**Setting the pressure to obtain a given volume per atom for TiWCN (R3m)**

Calculations with PET-OMAD-S in UPET 0.3.1 locate the pressure at which the volume per atom of TiWCN (R3m) comes to 9.76 Å³, accepting a deviation of 0.02 Å³. We compute this quantity only at 0, 3, 6 and 12 GPa.

Starting at 0 GPa, we obtain a value of 9.87 Å³. So far the value is too high. The known trend that pressure lowers the volume per atom points toward 6 GPa, and the run there produces 9.68 Å³. Drawing a straight line through the two latest results places the target at about 3.5 GPa. At the nearest setting, 3 GPa, we find 9.77 Å³. With this value inside the tolerance around the target of 9.76 Å³, the search concludes.